Target: a phonon-limited resistivity at 300 K of 6.8 μΩ cm for CaCuO2 (P4/mmm), with a tolerance of 0.1 μΩ cm. We vary the biaxial strain in the (100) plane and calculate each case with PBEsol in the unnamed code. The available runs are at -1, 0, +1 and +2 % only.

We start at 0 % and get 6.3 μΩ cm. That is too low. One run does not tell us which way to go, so we try +2 % next and get 7.6 μΩ cm. From the last two runs, a straight line gives about +0.8 %. Closest available is +1 %, which gives 6.8 μΩ cm. That is inside the tolerance. No further runs are needed.

For reference, the table collects all runs from above in the order they were carried out.

```json
[
  {"strain (%)": 0, "resistivity from phonons at 300 K (μΩ cm)": 6.3},
  {"strain (%)": 2, "resistivity from phonons at 300 K (μΩ cm)": 7.6},
  {"strain (%)": 1, "resistivity from phonons at 300 K (μΩ cm)": 6.8}
]
```